**The pressure that gives CaMg2HgO4 (R3m) a chosen mean nearest-neighbour distance**

We seek the pressure for which the mean nearest-neighbour distance of CaMg2HgO4 (R3m) equals 2.206 Å within 0.004 Å. The calculations are done with PET-OMat-S+D3(BJ) using UPET. Calculations could be carried out at 0, 5, 10, 15 and 20 GPa and at no other settings.

The first run, at 0 GPa, gives 2.231 Å. The result so far is too high. It is known that pressure usually brings the atoms closer together. The next run therefore uses 10 GPa. It gives 2.182 Å. Fitting a straight line to the last two runs points to about 5.1 GPa. We take 5 GPa as the nearest option. The result is 2.205 Å. This value meets the target of 2.206 Å within the tolerance. The search is complete.